## TiTe2 (R3m): reaching a set lattice parameter b by adjusting share of Te replaced by S

The question for TiTe2 (R3m) is at which share of Te replaced by S its lattice parameter b reaches 3.7925 Å, within 0.0200 Å. I am answering it with rVV10 calculations in the unnamed plane-wave code. I have set up calculations at 0, 33.3, 50, 83.3 and 100 % only. Settings between these values are not possible.

At 83.3 % I get 3.4341 Å. This is too low. One run does not tell me which direction to go, so I made a second run at 100 %, which gives 3.3720 Å. The last step went the wrong way, so I went to 50 % on the other side. It gives 3.5407 Å. The direction was right, but the step was too short. The next run, further on at 0 %, gives 3.8056 Å. This is within the tolerance, so I stopped the search after four runs. The runs, interpolated, give about 2.5 % as the setting for exactly 3.7925 Å.

Below is the full list of my runs up to this point, given in the order I ran them.

```
share replaced (%),b (Å)
83.3,3.4341
100,3.3720
50,3.5407
0,3.8056
```